The ionisation energy of C (diamond) depends on the thickness of a hydrogen-capped film with (111) faces. The aim is a value of 3.157 eV, within 0.020 eV. The runs use PBE+D4 in CP2K. Atomic positions and cells were relaxed beforehand with PBE. Calculations are available only at 6.2, 10.3, 14.4 and 18.6 Å.

Run 1 is at 6.2 Å and gives 3.538 eV. The first run used an extreme setting. Its value was too high. Only settings on one side remain. The next run uses 14.4 Å. It gives 3.149 eV. The target of 3.157 eV is reached within the tolerance. The search ends after two runs.